## Selecting from crystals of space group R-3m that contain silicon a crystal with a chosen mean nearest-neighbour distance

Here the search runs over 12 crystals of space group R-3m that contain silicon. The aim is a mean nearest-neighbour distance of 2.49 Å, within 0.03 Å, and each candidate is calculated separately with r2SCAN in VASP 6.6.1.

For every candidate the mean atomic mass is already known, and the table below lists it.

```
candidate   mean atomic mass (u)
Si5GeN8                     23.2
CdFe6Si                     59.4
Mg3ZnSi2O8                  23.0
Si7Sn                       39.4
Ir4SiGe                    144.9
FePdSi4                     45.8
TaWSi2                     105.2
LaNi2Si                     71.1
MgSiN2                      20.1
SrSi2                       47.9
CoNiSi4                     38.3
InFe6Si                     59.7
```

The choice is guided by what earlier results show for crystals of space group R-3m that contain silicon: a higher mean atomic mass usually comes with a larger mean nearest-neighbour distance.

For Si5GeN8, the first candidate, the calculation gives a mean nearest-neighbour distance of 1.81 Å. Since the value is too low, the next candidate is TaWSi2, with a higher mean atomic mass of 105.2 u. Its result is 2.52 Å. Since the result is within the tolerance, the search has found its crystal.